### Finding a chosen transverse speed of sound among crystals of four elements

Here we look for a crystal among 14 crystals of four elements with a transverse speed of sound of 3.50 km/s, within 0.09 km/s, calculating the transverse speed of sound with MACE-MPA-0 in MACE 0.3.16 candidate by candidate.

For each candidate, the volume per atom is known from earlier calculations:

```
candidate   structure  volume per atom (Å³)
HfTiMoN3         I4mm                  10.7
ZnCdSn2O4          Pm                  16.4
Al3InCd2O8       R-3m                  11.6
LuYSc2O6           Pm                  13.6
MgZnAl4S8       F-43m                  18.7
ZrHfNb2O8        C222                  13.9
ZrZnB2O6          R-3                  10.3
InAuPd2Sn        P3m1                  20.0
Li2NbBiO6         R-3                  11.9
Na6BiSbO8          P2                  13.2
VTl3SeS3          R3m                  27.9
HfTa3Si3Ge         Pm                  15.9
NaSrTa2O6        Cmmm                  13.0
Mg3ZnCd2O6         Cm                  13.7
```

Earlier results for crystals of four elements show that those with a larger volume per atom mostly have a lower transverse speed of sound, which helps guide the choice.

Starting with HfTa3Si3Ge, the calculation gives 2.76 km/s. That is too low, so the next candidate has a smaller volume per atom: Al3InCd2O8, with 11.6 Å³. It gives 3.40 km/s. A straight line through the last two results puts the target at a volume per atom of about 10.9 Å³. Of the candidates left, HfTiMoN3 comes nearest, at 10.7 Å³, and gives 3.42 km/s. That is close enough to 3.50 km/s, which makes this the crystal the search was after.